Among 12 mercury-doped crystals, a crystal with a substitution energy of 2.83 eV within 0.10 eV is sought. The substitution energy is calculated for one candidate at a time, with PET-MAD-S 1.6 in UPET.

Earlier calculations give the change in volume per atom of every candidate, as listed in the following table.

```
candidate,crystal structure,defect,change in volume (%)
Ag3Au,I4/mmm,"Hg-doped, cell of 32 atoms",0.5
AlGa3SbAsP2,Aem2,"Hg-doped, cell of 32 atoms",1.1
Al4AsP3,Amm2,"Hg-doped, −1.2% biaxial strain in the (001) plane, cell of 32 atoms",0.9
AlGa3PN3,P3m1,"Hg-doped, cell of 32 atoms",2.4
VGaC2,P3m1,"Hg-doped, cell of 32 atoms",1.0
AlGaIn2Sb4,P3m1,"Hg-doped, cell of 32 atoms",-0.4
ScAl2InN4,R3m,"Hg-doped, cell of 32 atoms",0.7
ZnBeSi2As4,I-4,"Hg-doped, cell of 32 atoms",1.5
In2Ag3Sn,P4/mmm,"Hg-doped, cell of 24 atoms",-0.2
GaCuS2,R-3m,"Hg-doped, cell of 28 atoms",1.9
LaTl3,Cu3Au type,"Hg-doped, cell of 32 atoms",-0.3
GaInSb2,R3m,"Hg-doped, cell of 28 atoms",-0.5
```

The choice is guided by earlier results for mercury-doped crystals, in which a larger change in volume per atom mostly came with a higher substitution energy.

A value of 1.56 eV is calculated for the first candidate, Hg-doped AlGa3SbAsP2.

As the last value lies below the target, Hg-doped GaCuS2, with a larger change in volume per atom of 1.9 %, follows. It yields 1.41 eV.

Contrary to the rule of thumb, the value for Hg-doped GaCuS2 lies further from the target. The change in volume per atom is therefore not the only factor, and the search goes on. With the result too low, Hg-doped AlGa3PN3 is calculated next, as its change in volume per atom of 2.4 % is larger. The value obtained is 2.89 eV.

This result is close enough to 2.83 eV, and the crystal is taken as the one sought. In total, three runs were made.